This section looks for the biaxial strain in the (001) plane at which CaPbTe2 (P4/mmm) has a density of 6.177 g/cm³. A deviation of 0.010 g/cm³ is allowed. The calculations use PET-MAD-S 1.6 in UPET 0.3.1. We were limited to runs at 0, +0.8, +1.6 and +2.4 %.

The first calculation is at +0.8 %. The result is 6.092 g/cm³. So far the result is too low. Since stretching a crystal usually lowers its density, the next setting should be 0 %. The run with 0 % gives 6.179 g/cm³. This value is close enough to 6.177 g/cm³. No further runs are needed. Between the runs, an interpolation puts exactly 6.177 g/cm³ at about +0.018 %.